**Finding the biaxial strain in the (100) plane that gives AlGa3In2P6 (Cm) the wanted volume per atom**

Here we search for the biaxial strain in the (100) plane at which the volume per atom of AlGa3In2P6 (Cm) equals 22.29 Å³ to within 0.04 Å³, using PBEsol in VASP. The settings we can compute are limited to -0.8, 0, +0.8 and +1.6 %.

At 0 %, the first run gives 21.83 Å³. With the value too low at this point, the physics helps: stretching a crystal usually gives it more volume. Following that, the next setting is +0.8 %, which gave 22.06 Å³.

Drawing a straight line through the last two results puts the target at about +1.60 %. We run at +1.6 %, the closest setting available, and get 22.31 Å³. That is within the tolerance, so the search stops here.